Goal: among 11 crystals that contain gallium, find one with a minimum direct gap of 1.1 eV, within 0.1 eV. Minimum direct gap is calculated one candidate at a time with PBE+D3(BJ) in GPAW 26.7.0.

Earlier calculations supply formation energy for all candidates, listed below.

```
candidate    structure  formation energy (eV/atom)
Ga4TeSe2S         P2/m                     -0.5187
AlGa2Sb2As        P3m1                     -0.1749
GaIn3Se3S           Cm                     -0.5275
Ga3In3TeSe5         Cm                     -0.4756
GaInS2              Pm                     -0.6607
Li5GaTeN2       P4/mmm                     -0.4757
GaAlSb2           P3m1                     -0.0938
Ga2InSe2S           Cm                     -0.5774
GaInCu2Te4         I-4                     -0.2032
Ga6TeSe3S2          Cm                     -0.5613
GaInSeS         P6_3mc                     -0.5523
```

Among crystals that contain gallium, earlier results link a higher formation energy to a smaller minimum direct gap in most cases. The search uses this to pick the next candidate.

Starting point Ga4TeSe2S, result 0.8 eV. This lies below the target. A crystal with a lower formation energy is tried next: GaInS2, at -0.6607 eV/atom. The result is 1.0 eV. The result is close enough to 1.1 eV, so this crystal is the one. Search finished.